This search aimed to find the biaxial strain in the (11-20) plane that brings the minimum direct gap of ZnSiN2 (P3m1) to 0.722 eV, within 0.020 eV. All runs used SCAN in VASP. The crystal structures had been relaxed with PBE before these calculations. Only the settings 0, +1, +2 and +3 % were available for the runs.

The search began at 0 %. The result was 0.940 eV.

After the first run at the end of the range gave too high a value, the only settings left were on one side of it. We ran +2 % next. The result was 0.713 eV.

It lay within the tolerance, and the search stopped there.

Interpolating between the runs put the exact value of 0.722 eV at about +1.92 %.